Mean nearest-neighbour distance of MgZn4Cd3O8 (P3m1) as a function of biaxial strain in the (0001) plane

This entry determines the biaxial strain in the (0001) plane at which MgZn4Cd3O8 (P3m1) attains a mean nearest-neighbour distance of 2.0361 Å, within a tolerance of 0.0005 Å. The calculations use PBE and were run in VASP 6.6.1. Only the settings 0, +0.75, +1.5 and +2.25 % are accessible to calculation.

A first calculation at 0 % yields 2.0296 Å.

At this stage the result is too low. It is known that stretching a crystal usually moves its atoms apart, and the search therefore moves to +0.75 %, where the value is 2.0331 Å.

According to a straight line through the last two points, the target lies at about +1.39 %. Of the available settings, +1.5 % is nearest. It yields 2.0364 Å.

The result is thus close enough to the target, and the search is complete after three runs.